Using VASP 6.6.1 with r2SCAN, I looked for the biaxial strain in the (0001) plane at which the minimum direct gap of LuYAl2O6 (P-3m1) came to 4.66 eV, allowing a deviation of 0.01 eV. The geometries came from an earlier relaxation with PBE. I was limited to runs at -1.6, -0.8, 0, +0.8 and +1.6 %, so no intermediate settings were tried.

At 0 %, the first result was 4.60 eV. The value was below the target, but a single run gave no direction, so I tried -1.6 % as well. That gave 4.72 eV. A straight line through the last two runs reached the target at about -0.80 %. The nearest available setting was -0.8 %, which gave 4.66 eV. With 4.66 eV at -0.8 %, the target of 4.66 eV was met, after three runs.